We seek the strain along [110] under uniaxial stress at which CsPbBr3 (cubic perovskite) has a volume per atom of 40.591 Å³, within 0.007 Å³. The calculations use PBEsol in GPAW 26.7.0. The search is limited to the settings -0.5, 0, +0.5 and +1 %.

We start at 0 %. The result is 40.633 Å³.

The value so far is too high. We know that stretching a crystal usually gives it more volume. The next setting is therefore -0.5 %. It gives 40.589 Å³.

Target reached: at -0.5 %, the value is 40.589 Å³. The search needed two runs.